Aim: find the strain along [0001] under uniaxial stress at which InAlN2 (P3m1) has a minimum direct gap of 1.82 eV, within 0.01 eV. Method: HSE06@PBE, run in GPAW. Before these calculations, each structure was relaxed using PBE. Calculations are limited to 0, +1, +2 and +3 %.

At +3 %, the first calculation gives 1.63 eV. Since the first run sat at the edge of the available settings and its value was too low, the remaining settings all lie on one side. Of these, +2 % is tried next and gives 1.73 eV. The last two runs, joined by a straight line, point to about +1.1 %. The run is made at +1 %, the nearest setting, and gives 1.82 eV. This lies close enough to the target of 1.82 eV, and the search stops after three runs.